Adjusting share of Co replaced by Rh to set the mean nearest-neighbour distance of AlCo (CsCl type)

The question is at which share of Co replaced by Rh the mean nearest-neighbour distance of AlCo (CsCl type) equals 2.58 Å, to within 0.01 Å. It is answered by PBEsol calculations carried out in Quantum ESPRESSO 7.5. Runs are available only at the following settings: 0, 33.3, 66.7 and 100 %.

Starting at 33.3 %, the result is 2.46 Å. Since the value falls short of the target and a single point gives no slope, a run at 100 % follows. Result: 2.57 Å. This meets the target within the tolerance, which concludes the search.